## Worked example: finding the pressure at which GdMgHgPt (F-43m) reaches a chosen density

In this exercise we ask at which pressure the density of GdMgHgPt (F-43m) reaches 11.595 g/cm³, within 0.030 g/cm³. We answer it with PBE calculations in VASP. The available settings are limited to 0, 1.5, 3 and 4.5 GPa.

At 0 GPa, the first calculation gives 11.187 g/cm³.

The value so far is too low. Since pressure raises the density, the next setting should be 3 GPa. It gives 11.575 g/cm³.

This meets the target of 11.595 g/cm³ within the tolerance, which took two runs in all.